Among 14 films with (100) faces, we want one whose ionisation energy comes to 4.87 eV, within 0.20 eV. The calculations use HSE06@PBE in GPAW, one candidate at a time. The crystal structures themselves come from an earlier relaxation with PBE, a separate method.

Earlier calculations give us the band gap of every candidate, listed here:

```json
[
  {"candidate": "GaAlAs2(100)", "crystal structure": "P-4m2", "film": "6.1 Å", "band gap (eV)": 0.9},
  {"candidate": "InHO2(100)", "crystal structure": "Pmn2_1", "film": "13.3 Å", "band gap (eV)": 3.1},
  {"candidate": "Si3Pb2C5(100)", "crystal structure": "C2", "film": "15.0 Å", "band gap (eV)": 1.4},
  {"candidate": "Li2SO4(100)", "crystal structure": "P2_1/c", "film": "8.1 Å", "band gap (eV)": 7.5},
  {"candidate": "Si2Sn(100)", "crystal structure": "I-4m2", "film": "6.2 Å, H-capped", "band gap (eV)": 1.6},
  {"candidate": "MgZnF4(100)", "crystal structure": "Cmmm", "film": "13.4 Å", "band gap (eV)": 6.6},
  {"candidate": "HfO2(100)", "crystal structure": "P4_2/nmc", "film": "10.8 Å", "band gap (eV)": 5.5},
  {"candidate": "BaCdSbF(100)", "crystal structure": "P4/nmm", "film": "4.6 Å", "band gap (eV)": 1.2},
  {"candidate": "As2Te3(100)", "crystal structure": "C2/m", "film": "20.9 Å", "band gap (eV)": 0.9},
  {"candidate": "Li3AgBrCl3(100)", "crystal structure": "I4mm", "film": "7.8 Å", "band gap (eV)": 4.3},
  {"candidate": "Al3AsP2(100)", "crystal structure": "I-4m2", "film": "3.9 Å", "band gap (eV)": 2.8},
  {"candidate": "CsPbBr3(100)", "crystal structure": "I4/mcm", "film": "8.3 Å", "band gap (eV)": 3.4},
  {"candidate": "LiAg3Cl4(100)", "crystal structure": "C2/m", "film": "6.4 Å", "band gap (eV)": 3.4},
  {"candidate": "AlGa4P5(100)", "crystal structure": "Imm2", "film": "5.8 Å", "band gap (eV)": 1.2}
]
```

Earlier results for films with (100) faces show that those with a larger band gap mostly have a higher ionisation energy. We use this to guide our choice. We begin with Si3Pb2C5(100), and the result is 4.39 eV. That is too low, so next we try a crystal with a larger band gap: Si2Sn(100), whose band gap is 1.6 eV. It gives 4.97 eV. So this is the crystal we were looking for, and the search stops here after two runs.